For TaNbN (Cm), the biaxial strain in the (001) plane is varied until the density reaches 11.757 g/cm³ within 0.020 g/cm³. All runs use PBE in SIESTA 5.4.2. Only the settings -1.6, -0.8, 0, +0.8 and +1.6 % are supported for runs.

The initial run is made at −0.8 % and gives 11.856 g/cm³. +0.8 % is chosen next because the value is too high and stretching a crystal usually lowers its density. The calculation returns 11.652 g/cm³. The last two runs define a straight line that meets the target at about −0.02 %. The nearest possible setting, 0 %, yields 11.752 g/cm³. The target of 11.757 g/cm³ is met within the tolerance after three runs.